### How the share of Fe replaced by Co sets the volume per atom of Fe (bcc)

Suppose we need the volume per atom of Fe (bcc) to be 11.111 Å³, to within 0.040 Å³. At which share of Fe replaced by Co does that happen? Calculations with MACE-MPA-0 in MACE 0.3.16 can tell us. Keep in mind that runs can only be done at the following settings: 0, 25, 50, 75 and 100 %.

Starting at 0 %, the result is 11.902 Å³. With the first run at the end of the range and its value too high, the settings on one side are all that is left. The run with 50 % gives 11.661 Å³.

The direction was right, yet the step was too small. Going on to 100 % gives 11.096 Å³. Here the result matches the target of 11.111 Å³ within the tolerance, and the search ends.

Here is a summary of all the runs, arranged in the order in which they were performed.

| share replaced (%) | volume per atom (Å³) |
|---|---|
| 0 | 11.902 |
| 50 | 11.661 |
| 100 | 11.096 |